At which biaxial strain in the (110) plane does the in-plane stress of Zn3Ni2Cu (P4/mmm) come to −4.40 GPa, within 0.40 GPa? Runs with PET-OMat-S in UPET were made to find out. Only the settings -2, -1, +1 and +2 % were available for the runs.

At +2 %, the first run gave 3.16 GPa.

With the value so far too high, the search moved to the side indicated by the physics, because more stretching needs more tensile stress. The run at −1 % gave −1.98 GPa.

From the last two runs, a linear estimate pointed to about −2.4 %. At −2 %, the nearest setting available, the result was −4.30 GPa.

The result fell within the tolerance, and no further runs were needed.